# Searching over the strain along [0001] under uniaxial stress to reach a target density for ScAlO3 (R3c)

For ScAlO3 (R3c), we looked for the strain along [0001] under uniaxial stress at which the density was 4.00 g/cm³, give or take 0.01 g/cm³. We ran RPBE in SIESTA at one setting after another. We could only run calculations at -3.6, -2.4, -1.2 and 0 %, so we limited the search to these settings.

We started at 0 % and got 3.91 g/cm³. At this point the value was too low. We knew that stretching a crystal usually lowers its density, so we chose -1.2 % as the next setting, on the side that this pointed to. It gave 3.94 g/cm³. The last two runs defined a straight line, which met the target at about -3.6 %. We chose -3.6 % as the nearest setting, and it gave 4.00 g/cm³. That result fell within the tolerance of the target, and we ended the search after three runs.